The question here is what biaxial strain in the (0001) plane brings the mean nearest-neighbour distance of Ti4ZnSnN2 (P-6m2) to 2.2816 Å, to within 0.0006 Å. Calculations with optB86b-vdW in VASP 6.6.1 answer it. The runs are limited to the following settings: -1, -0.5, 0, +0.5 and +1 %.

The first calculation, at 0 %, gives 2.2789 Å. Stretching a crystal usually moves its atoms apart. Given that the value is too low, +0.5 % is the sensible next setting, and it gives 2.2819 Å. That meets the target of 2.2816 Å within the tolerance. The search is finished. For exactly 2.2816 Å, interpolation between the runs gives roughly +0.450 %.